Calculations at the rev-vdW-DF2 level in VASP are used here to find, one by one, which of 15 crystals of space group Pm has a mean nearest-neighbour distance of 2.42 Å, within 0.02 Å.

Below, each candidate is listed with its known mean atomic mass.

```
candidate        mean atomic mass (u)
InBiSb6Te12                     129.3
In3SbTe6                        123.2
InSb3Te6                        124.6
ZrHfSn2S8                        63.6
Ge8Se7S                          72.9
Mo4Te2Se3S3                      81.0
W2Mo2TeSe3S4                     87.7
WMoBr4O4                         66.3
Ge2SeS                           64.1
Bi4Se3SCl4                      103.9
SnPbSeS                         109.2
Ge5Sn3Se4S4                      72.7
Si3Sn                            50.7
Ge8TeSe5S2                       73.0
Sc2Ge2Sb2Te3Se5                  89.7
```

In earlier results for crystals of space group Pm, mean atomic mass and mean nearest-neighbour distance mostly rise together: a higher mean atomic mass goes with a larger mean nearest-neighbour distance. This guides the choice.

1. The first candidate is Mo4Te2Se3S3, with a mean nearest-neighbour distance of 2.50 Å.
2. Too high. Next is Ge8TeSe5S2, whose mean atomic mass of 73.0 u is lower, with a result of 2.55 Å.
3. That is further from the target than before, so the mean atomic mass of Ge8TeSe5S2 did not predict it well. The search continues. Since the result is too high, ZrHfSn2S8 is chosen next for its lower mean atomic mass of 63.6 u, and it gives 2.55 Å.
4. Since the result is above the target, Si3Sn is chosen next for its lower mean atomic mass of 50.7 u. Its result is 2.41 Å.

This crystal is the one that was looked for, and the search ends here.